Goal of this search: a density of states near the Fermi level of 1.239 states/eV per atom for Ca (fcc), with a tolerance of 0.004 states/eV per atom. The setting varied is pressure. Calculations use PBEsol in ABINIT 10.8.3. Each run must use one of the listed settings. These are 0, 0.5, 1 and 2 GPa.

We start at 0 GPa. The result is 1.246 states/eV per atom. At the end of the range, the first run gave a value that is too high. That leaves settings on one side only. Next is 0.5 GPa, which gives 1.226 states/eV per atom. The search ends without a match. Settings 0 GPa and 0.5 GPa are neighbours, and 1.239 states/eV per atom falls between their results. Both miss the tolerance. Of the two, 0 GPa comes closest at 1.246 states/eV per atom. Linear interpolation puts the target near 0.17 GPa.